For Si3Ge (P-4m2), the question is which share of Si replaced by C brings the lattice parameter a to 3.855 Å, within 0.050 Å. This is answered by calculations with PBEsol in GPAW. Runs are limited to 0, 33.3, 50, 83.3 and 100 %, and no intermediate settings are available.

At 50 %, the starting point, the result is 3.358 Å. Because this is below the target and one run cannot show the trend, a second run at 33.3 % is needed. It yields 3.551 Å.

From the last two runs, a linear estimate puts the target at roughly 7 %. The run at 0 %, the nearest available setting, gives 3.887 Å. At 0 % we obtain 3.887 Å, which meets the target. In total, three runs were needed.

The table below gives the complete set of runs described here, in chronological order.

| share replaced (%) | a (Å) |
|---|---|
| 50 | 3.358 |
| 33.3 | 3.551 |
| 0 | 3.887 |